## Locating a crystal with a set density of states near the Fermi level among films that contain tungsten

Calculations with PBEsol in VASP are made for one candidate at a time to find which of 14 films that contain tungsten has a density of states near the Fermi level of 0.87 states/eV per atom to within 0.02 states/eV per atom. Starting point: mean nearest-neighbour distance per candidate, from earlier calculations.

```
candidate      crystal structure                   film  mean nearest-neighbour distance (Å)
VW2CN2(010)                 Amm2                  7.1 Å                                2.066
Cr3Co5W2(110)                  –  9 Å, W at the surface                                2.443
VW2(001)                    Fmmm                 19.5 Å                                2.601
WSi2(101)                 I4/mmm                 11.9 Å                                2.560
W3Mo2(110)                  C2/m                  4.2 Å                                2.468
IrWO4(001)                P2_1/c                  7.8 Å                                1.895
TiWO4(010)                  Cmmm                 13.7 Å                                1.945
RhW(100)                    Pmma                 11.0 Å                                2.643
ZrWC2(11-20)               P-6m2                  4.6 Å                                2.077
TaWC(11-20)                 P3m1                  7.7 Å                                2.091
Ti2WMoC4(010)               C2/m                  7.6 Å                                2.076
W3Mo(010)                 P2_1/m                  6.7 Å                                2.669
VWN2(100)                   Imm2                  8.4 Å                                2.045
ZrWC(11-20)                 P3m1                  7.8 Å                                2.105
```

In earlier results for films that contain tungsten, mean nearest-neighbour distances and densities of states near the Fermi level mostly moved in the same direction: a larger mean nearest-neighbour distance, a higher density of states near the Fermi level. This trend guides the selection here. First candidate: VW2(001). Calculated density of states near the Fermi level: 0.64 states/eV per atom. Too low. Moving to a larger mean nearest-neighbour distance, W3Mo(010) (2.669 Å) is calculated and yields 0.87 states/eV per atom. This crystal meets the target, and no further candidates need to be checked.